## Tuning the electron affinity of AsI3 (single layer) by biaxial strain in its plane

Target: an electron affinity of 3.92 eV for AsI3 (single layer), within 0.01 eV. Variable: biaxial strain in its plane. Method: WC in Quantum ESPRESSO 7.5. Before these calculations, the structures were relaxed with PBEsol. The set of possible settings is fixed. It consists of 0, +0.5, +1 and +2 %.

A first calculation at 0 % yields 3.89 eV. A value that is too low at an end setting leaves one direction open. The search takes that direction. +1 % gives 3.95 eV. The last two runs define a straight line. It hits the target near +0.50 %. The run at +0.5 %, the nearest setting, gives 3.92 eV. The target was 3.92 eV. This result is within the tolerance, so the search ends.